# Finding a crystal with a chosen elastic constant C12 among crystals of space group P-3m1

Among 14 crystals of space group P-3m1, a crystal is sought whose elastic constant C12 is 201 GPa, within 7 GPa. Each candidate is calculated in turn with MACE-MPA-0, using MACE.

For each candidate, previous calculations provide the mean nearest-neighbour distance, as shown below.

```
candidate  mean nearest-neighbour distance (Å)
Ti4CN3                                    2.12
Rb3I2Br                                   3.62
Sr2CaTe3                                  3.29
HfNb2O6                                   2.17
MgHfCu2O4                                 1.88
Sc3Sb2S                                   2.80
Ti4Al2PC                                  2.39
TaNb2Ru9                                  2.77
HfNb2CN2                                  2.21
CoCu                                      2.48
Mg2CuO3                                   2.12
Zr2CN4                                    1.73
Cu3AuSn4                                  2.65
NbV2C3                                    2.12
```

Previous calculations on crystals of space group P-3m1 show a tendency for the elastic constant C12 to be lower when the mean nearest-neighbour distance is larger, and this informs the selection. First, Mg2CuO3 is calculated, giving 517 GPa. The value lies above the target. The next candidate has a larger mean nearest-neighbour distance: Sr2CaTe3, at 3.29 Å, which gives 18 GPa. A straight line through the last two results puts the target at a mean nearest-neighbour distance of about 2.86 Å. Of the candidates left, Sc3Sb2S comes nearest (2.80 Å), and it gives 34 GPa. This is too low, so a crystal with a smaller mean nearest-neighbour distance is taken next: HfNb2CN2, whose mean nearest-neighbour distance is 2.21 Å. It gives 186 GPa. By a linear estimate from the last two results, the target corresponds to a mean nearest-neighbour distance of about 2.15 Å. The nearest remaining candidate is HfNb2O6, at 2.17 Å. It gives 202 GPa. With the target at 201 GPa, this result is close enough, and the search concludes with this crystal.